This section seeks the biaxial strain in its plane at which WMo3Se7S (single layer) attains a mean nearest-neighbour distance of 2.528 Å, to within 0.001 Å, using SevenNet-0 as implemented in SevenNet. Calculations are available only at -2, -1, 0, +1 and +2 %, so the answer can be given only in terms of these settings.

Starting at 0 %, the first run returns 2.514 Å. The present value is too low. Given that stretching a crystal usually moves its atoms apart, the appropriate step is towards +1 %, and the run at that setting returned 2.521 Å. Drawing a straight line through the two most recent runs places the target at roughly +2.0 %, so the next run is made at the nearest available setting, +2 %, and gives 2.528 Å. This lies within the tolerance of the target, and the search therefore ends here.